**Searching among films with (001) faces that contain iodine for a chosen surface energy**

Which of 9 films with (001) faces that contain iodine has a surface energy of 0.06 J/m², within 0.01 J/m²? The surface energy is calculated with PET-OMat-S in UPET, one candidate at a time.

The following table gives the mean nearest-neighbour distance for every candidate, taken from earlier calculations.

\begin{tabular}{lrrr}
\hline
candidate & crystal structure & film & mean nearest-neighbour distance (Å) \\
\hline
NaI(001) & rock salt & 12.8 Å & 3.2080 \\
SrLaI4(001) & C2/c & 6.2 Å & 3.2401 \\
Hg2As3I(001) & C2/c & 4.2 Å & 2.6016 \\
TlI(001) & rock salt & 10.7 Å & 3.4806 \\
CsI(001) & rock salt & 15.6 Å & 3.8968 \\
InI(001) & Cmcm & 7.0 Å & 3.2047 \\
KIO4(001) & I4\_1/a & 13.0 Å & 1.9769 \\
CsBaI3(001) & Pnma & 10.1 Å & 3.5360 \\
AuTeI(001) & P2\_1/c & 10.7 Å & 2.6620 \\
\hline
\end{tabular}

For films with (001) faces that contain iodine, earlier work suggests a general tendency: where the mean nearest-neighbour distance is larger, the surface energy is mostly lower. The search makes use of this.

The search starts with InI(001), which gives 0.12 J/m². The result exceeds the target, and the search turns to a larger mean nearest-neighbour distance. The choice is CsI(001), at 3.8968 Å, which yields 0.06 J/m². This crystal is therefore the one sought, and the search ends here.